### Ionisation energy as a criterion for choosing among films that contain calcium

The aim is to identify, among 10 films that contain calcium, a crystal with an ionisation energy within 0.20 eV of 4.86 eV. The ionisation energy is obtained with HSE06@PBE in GPAW for a single candidate at a time. Before these calculations, the structures were relaxed with a different method, PBEsol. Earlier calculations provide the band gap for every candidate. These values are given in the following table.

| candidate | crystal structure | film | band gap (eV) |
|---|---|---|---|
| CaSb2O6(11-20) | P-31m | 5.3 Å | 3.6 |
| Ca2SbCl(11-20) | P3m1 | 6.9 Å | 1.6 |
| CaLi2SiO4(100) | I-42m | 12.6 Å | 5.6 |
| Ca2HN(10-10) | P-3m1 | 12.0 Å | 1.5 |
| CaPbTe2(11-20) | – | 9 Å, Te at the surface | 2.0 |
| CaPbF4(010) | P2_1/m | 3.8 Å | 6.5 |
| CaCl2(111) | – | 8 Å, Cl at the surface | 6.6 |
| CaPbS2(11-20) | R-3m | 8.1 Å | 2.6 |
| Ca2SbBr(11-20) | P-6m2 | 7.9 Å | 1.8 |
| CaGeN2(110) | I-42d | 5.7 Å | 2.9 |

The choice follows a trend seen in earlier results for films that contain calcium, in which a larger band gap mostly goes with a higher ionisation energy.

Starting with CaLi2SiO4(100), one obtains an ionisation energy of 8.21 eV. This is too high, so a crystal with a smaller band gap is taken next: CaPbTe2(11-20), whose band gap is 2.0 eV. It gives 4.94 eV. This crystal is the one sought, and the search concludes after two runs.